The aim is to find the biaxial strain in the (11-20) plane at which the volume per atom of CoCu3 (R-3m) reaches 11.50 Å³, within 0.02 Å³. Calculations with MEAM in LAMMPS 22 Jul 2025 are used. Only the settings -4.5, -3, -1.5 and 0 % are accessible to the calculations.

At 0 %, the first run yields 11.68 Å³.
The result so far is too high. The search continues on the side indicated by the fact that stretching a crystal usually gives it more volume, with -3 % giving 11.36 Å³.
By linear estimate from the last two runs, the target lies at about -1.7 %. The run at -1.5 %, the nearest setting available, gives 11.51 Å³.
The result is within tolerance, which ends the search after three runs.